### Searching crystals that contain hafnium for a given Young's modulus

Which of 12 crystals that contain hafnium has a Young's modulus of 174.2 GPa, within 7.0 GPa? We calculate the Young's modulus with MACE-MPA-0 in MACE 0.3.16, one candidate at a time.

Earlier calculations give the volume per atom of each candidate, as the following table lists.

| candidate | structure | volume per atom (Å³) |
|---|---|---|
| Sr3HfMoO7 | I4mm | 14.641 |
| Ba3Zr2HfO9 | Cmmm | 15.238 |
| LaHf2AgO6 | P4/mmm | 13.867 |
| ZrHf2TiN4 | C2/m | 11.377 |
| HfSiGe2Sn4O16 | Fmmm | 11.272 |
| Hf2SiGeO8 | Pmmm | 10.904 |
| HfTaSiC | P4/mmm | 14.814 |
| ScHfSi | P6_3/mmc | 18.541 |
| HfPtSi | half-Heusler | 18.800 |
| HfTi4RuC2N4 | C2 | 9.978 |
| ZrHf3Si4 | Pc | 17.155 |
| HfTi4Al2N7 | R3m | 9.674 |

The choice of the next candidate follows a trend seen in earlier results for crystals that contain hafnium: a larger volume per atom mostly comes with a lower Young's modulus.

For HfTaSiC, our first candidate, the calculation yields 265.1 GPa. Since the result exceeds the target, the next candidate has a larger volume per atom. We take HfPtSi (18.800 Å³) and find 169.8 GPa. With this crystal the search reaches its goal. It takes two runs in all.